At which share of In replaced by Ga does In4AsN3 (Cm) have a lattice parameter b of 3.38 Å? A deviation of up to 0.01 Å is accepted. The search uses PBEsol calculations run in VASP 6.6.1. Runs are possible only at the following settings: 0, 25, 50 and 100 %.

At 25 %, the first run gives 3.54 Å. The value is too high. A single run cannot show the direction. So a second run is made at 0 %, giving 3.68 Å.

The last two results define a straight line. It meets the target near 54 %. The next run is at 50 %, the nearest available setting, and gives 3.43 Å. Moving on in the same direction, the next run is at 100 %. The result is 3.36 Å. The search ends without a match. The target, 3.38 Å, falls between the results for 50 % and 100 %. These two settings are adjacent. Neither lies within the tolerance. The best result is 3.36 Å, obtained with 100 %. Interpolating linearly gives about 86 %.